To find out which pressure gives AuSn8Sb (C222) a lattice parameter b of 12.07 Å, within 0.03 Å, we carry out a series of MACE-MPA-0 calculations in MACE. Calculations are available only at the following settings: 0, 2, 4 and 8 GPa.

At 0 GPa, the first run gives 12.38 Å. With the result too high, we can rely on a simple physical fact: pressure usually shortens the lattice parameters. The setting that this suggests next is 2 GPa, and it gives 12.20 Å. From a linear estimate based on the last two runs, the target should be reached near 3.4 GPa. The closest setting we can use is 4 GPa, and it yields 12.05 Å. At 4 GPa we obtain 12.05 Å, which meets the target. The search needed three runs.